This search asks which of 10 crystals of space group P3m1 has a volume per atom of 20.690 Å³ to within 0.200 Å³. Candidates are calculated one by one with PBE+D3(BJ), using VASP 6.6.1.

We already know the mean atomic mass of all candidates. It is listed here.

| candidate | mean atomic mass (u) |
|---|---|
| NbSbP2Cl2 | 57.9 |
| VAsH | 42.3 |
| Zr4Se5S3 | 71.3 |
| ZnCdSeS | 72.2 |
| Zr2HfSeS5 | 66.7 |
| ZrSeS | 67.4 |
| TiPtSe2S2 | 77.5 |
| Cu2SbBr | 82.2 |
| NbMo3Se2S6 | 60.9 |
| HgSnSe3 | 111.2 |

Earlier results for crystals of space group P3m1 show that those with a higher mean atomic mass mostly have a larger volume per atom. This guides the choice of candidates. Our first choice is Cu2SbBr, with a result of 23.332 Å³. This is too high, so we go to a crystal with a lower mean atomic mass: Zr2HfSeS5, whose mean atomic mass is 66.7 u. It gives 22.137 Å³. A linear estimate from the last two results places the target near a mean atomic mass of 47.9 u. The closest remaining candidate is VAsH, with 42.3 u. It gives 12.569 Å³. A straight line through the last two points reaches the target at a mean atomic mass near 63.0 u. The best match left is NbMo3Se2S6, with a mean atomic mass of 60.9 u, which gives 18.131 Å³. We did not find the crystal we were looking for. The results and the guiding rule narrow the mean atomic mass down to the range from 60.9 u to 66.7 u, yet no untried candidate on our list sits inside it. Of everything computed, Zr2HfSeS5's value of 22.137 Å³ came closest.